Searching films that contain oxygen for a set electron affinity

Among 13 films that contain oxygen, the aim was an electron affinity of 2.816 eV to within 0.200 eV. Each candidate was calculated in turn with r2SCAN+D3(BJ) in the unnamed plane-wave code. Before these calculations, the crystal structures were relaxed with r2SCAN. Earlier calculations had given the band gap for every candidate, as listed below.

```
candidate,crystal structure,film,band gap (eV)
Sr2HfSiO6(110),Fm-3m,5.5 Å,2.0
NbAlO4(010),Pbcn,16.9 Å,3.1
Zn2CuAs2O8(001),P-1,18.8 Å,1.6
Ga2O3(001),C2/m,16.9 Å,1.8
Al2Ga2GeO8(001),C2/m,7.6 Å,2.0
La3LuO6(010),Cm,3.8 Å,3.2
WSnO4(110),I4_1md,4.8 Å,3.8
Nb2Cu3O8(001),P-1,17.3 Å,0.8
SrBiClO2(100),Cmcm,8.5 Å,2.1
SrBiIO2(100),Cmcm,8.8 Å,1.4
ZrTiO4(110),C2/m,11.0 Å,3.7
KSbO3(10-11),R-3,18.2 Å,3.2
Sr2GaSbO6(100),I4/m,11.0 Å,1.6
```

Earlier results for films that contain oxygen showed that those with a larger band gap mostly had a smaller electron affinity, and this guided the choice. The search began with SrBiClO2(100), at 3.933 eV. Too high: the next choice was NbAlO4(010), whose band gap was larger at 3.1 eV. The result was 3.975 eV. NbAlO4(010) did not follow the rule of thumb, and its result moved away from the target. The band gap was clearly not all that mattered, and we kept going. Since the result was too high, we chose WSnO4(110), with a larger band gap of 3.8 eV. It gave 2.744 eV. With this result the crystal was identified, and the search was complete.